Which pressure brings GaInBi2O6 (P-6m2) to the wanted lattice parameter a?

Our target is a lattice parameter a of 3.638 Å for GaInBi2O6 (P-6m2), within 0.002 Å. We vary the pressure and calculate each setting with PBEsol in VASP 6.6.1. We restrict the search to 0, 1.5, 3 and 4.5 GPa, since the setup allows runs at these settings only.

We begin with a run at 0 GPa, which gives 3.675 Å. The current value is too high, and pressure usually shortens the lattice parameters. The next run therefore uses 1.5 GPa and returns 3.662 Å.

The last two runs define a straight line that meets the target at roughly 4.3 GPa. We take 4.5 GPa, the nearest available setting, and obtain 3.638 Å. This falls within the tolerance, which completes the search in three runs.